## Thickness of a film with (100) faces and the surface energy of YB4 (P4/mbm)

At which thickness of a film with (100) faces does the surface energy of YB4 (P4/mbm) come to 2.483 J/m², within 0.007 J/m²? The question is addressed by calculations with PBE, carried out in Quantum ESPRESSO 7.5. Because the runs were restricted to 3.5, 7.1, 10.6 and 14.2 Å, intermediate settings are not considered here.

A first calculation is made at 10.6 Å and gives 2.470 J/m².

This is below the target, and a single run does not show in which direction to move, so a second run is made at 14.2 Å. It gives 2.487 J/m². With this value inside the tolerance, no further runs are needed.